## Selection of a crystal by minimum direct gap from crystals that contain gallium

The target was a minimum direct gap of 0.4 eV, within 0.1 eV, among 10 crystals that contain gallium. Calculations used HSE06 in the unnamed plane-wave code, one candidate at a time. Structure relaxation had been done earlier with PBE.

Each candidate's mean atomic mass was available in advance and is tabulated here.

| candidate | structure | mean atomic mass (u) |
|---|---|---|
| Ga3In2As5 | C2 | 81.34 |
| Al2GaTlSb4 | P-4m2 | 101.89 |
| Sc2GaN3 | Immm | 33.61 |
| AlGaIn2O6 | R3 | 42.23 |
| Ga3In2Sb5 | C2 | 104.76 |
| AlGaInAs3 | P3m1 | 72.72 |
| GaIn4As2P3 | I-4m2 | 77.18 |
| Al2GaInSb4 | P-4m2 | 90.69 |
| Ga3AlN4 | C2/m | 36.52 |
| YAl2GaN4 | I4/mmm | 33.58 |

For crystals that contain gallium, earlier results indicated that the minimum direct gap was mostly smaller when the mean atomic mass was higher. Candidates were picked on that basis.

The search began with AlGaInAs3, which gave 0.8 eV. Since the value exceeded the target, Ga3In2As5 was chosen for its higher mean atomic mass of 81.34 u. Its result was 0.6 eV. A linear estimate from the last two results placed the target near a mean atomic mass of 89.96 u. The closest candidate left was Al2GaInSb4, at 90.69 u, which gave 1.0 eV. Against expectation, Al2GaInSb4 moved the result away from the target, showing that the mean atomic mass did not account for everything. The search continued. Since the value exceeded the target, Ga3In2Sb5 was chosen for its higher mean atomic mass of 104.76 u. Its result was 0.2 eV. Linear estimate of the mean atomic mass at the target: about 101.24 u. Nearest remaining candidate: Al2GaTlSb4 (101.89 u). Result: 0.4 eV. With this result inside the tolerance, the crystal was identified and no further candidates were examined. The search used five runs.